Calculations with PBE in SIESTA, carried out for one candidate at a time, are used to find which of 11 crystals that contain silver has a formation energy of 0.2031 eV/atom within 0.0500 eV/atom.

The following table gives the known mean atomic mass of every candidate.

| candidate | structure | mean atomic mass (u) |
|---|---|---|
| Ag6GeSn | Pmm2 | 105 |
| Ag2PtF6 | P-3m1 | 58 |
| AlCuAgRh | F-43m | 75 |
| Al6NiAg | P-6m2 | 41 |
| Cu4AgPdSn2 | R3m | 88 |
| Nb2Co3Ag | R-3m | 78 |
| AgPtRu3 | R3m | 121 |
| NiAg2Pt | P3m1 | 117 |
| AlCuAg | R3m | 66 |
| Cu2AgPd | P4/mmm | 85 |
| NaAgBrCl | R3m | 62 |

Earlier calculations on crystals that contain silver indicate that mean atomic mass and formation energy mostly rise together: a higher mean atomic mass usually accompanies a higher formation energy. The candidates are chosen accordingly. The initial calculation, for Al6NiAg, yields -0.0103 eV/atom. This is too low, so a crystal with a higher mean atomic mass is taken next: Ag2PtF6, whose mean atomic mass is 58 u. It gives -1.2794 eV/atom. With Ag2PtF6, the result moves away from the target, which shows that the mean atomic mass is not all that counts. The search is continued. As the result falls short of the target, the next candidate has a higher mean atomic mass. This is AgPtRu3, at 121 u, which gives 0.2294 eV/atom. This crystal is therefore the one sought, and the search ends.